**Matching a desired effective hole mass within crystals that contain cadmium**

Among 9 crystals that contain cadmium, we seek one with an effective hole mass of 0.53 mₑ to within 0.05 mₑ, calculating the effective hole mass with PBEsol in the unnamed code for one candidate at a time. For each candidate, the minimum direct gap is already available from earlier calculations and is reported below.

| candidate | minimum direct gap (eV) |
|---|---|
| Mg2Zn2CdS5 (R3m) | 1.7 |
| Be4CdSe2S3 (R3m) | 2.1 |
| MgCd5Se3S3 (P3m1) | 0.7 |
| Mg2Zn3CdO6 (P3m1) | 1.3 |
| ZnCdC2O6 (R-3) | 4.1 |
| In2CdSiO6 (R-3) | 1.4 |
| Cd5S4O (I-4m2) | 0.6 |
| Cd6SeS5 (P-4m2) | 0.9 |
| Mg2ZnCdTe4 (P3m1) | 1.1 |

In the case of crystals that contain cadmium, earlier work shows that a larger minimum direct gap is largely associated with a larger effective hole mass, and the search is steered accordingly.

For the first candidate, Be4CdSe2S3, the calculated effective hole mass is 0.65 mₑ. With the value too high, a smaller minimum direct gap is sought, and Mg2Zn2CdS5 (1.7 eV) is selected. It returns 0.56 mₑ. Agreement with 0.53 mₑ is achieved within the tolerance, identifying this crystal as the one sought.